## Selecting among crystals that contain calcium by formation energy

Which of 15 crystals that contain calcium has a formation energy of -2.40 eV/atom, within 0.10 eV/atom? To answer this, the formation energy is calculated with r2SCAN in VASP for one candidate after another. The table below lists the mean nearest-neighbour distance of every candidate, taken from earlier calculations.

```
candidate,mean nearest-neighbour distance (Å)
CaSn2PbO6 (I-42m),2.15
Ca2Ge (antifluorite),3.11
CaCO3 (Pnma),1.50
Ca3SiS (P3m1),2.89
Ca2SiO4 (P-3m1),1.80
Ca2InAgSe4 (I-42m),2.68
BaCaZr2O6 (Cmcm),2.20
CaCuAs (P6_3/mmc),2.64
CaTe4S (Cmcm),2.69
SrCaO2 (P-3m1),2.49
CaTiN2 (P3m1),2.15
Ca2SO (P4/mmm),2.67
Ca6SiGeO2 (P4/mmm),2.55
CaSnO3 (R3m),2.10
Ca2YRuO6 (C2/m),2.06
```

In earlier results for crystals that contain calcium, the mean nearest-neighbour distance and the formation energy mostly rise together, so that a larger mean nearest-neighbour distance tends to mean a higher formation energy. The candidates are picked with this in mind.

First, CaTiN2 is calculated, giving -1.38 eV/atom. That is too high. A candidate with a smaller mean nearest-neighbour distance is needed, so Ca2SiO4 (1.80 Å) comes next and gives -3.23 eV/atom. A linear estimate from the last two results places the target near a mean nearest-neighbour distance of 1.96 Å. The closest remaining candidate is Ca2YRuO6 (2.06 Å), which gives -2.74 eV/atom. Since the value is too low, the next choice is CaSnO3, with a larger mean nearest-neighbour distance of 2.10 Å. The result is -2.41 eV/atom. The result lies within the tolerance, which makes this the crystal the search set out to find.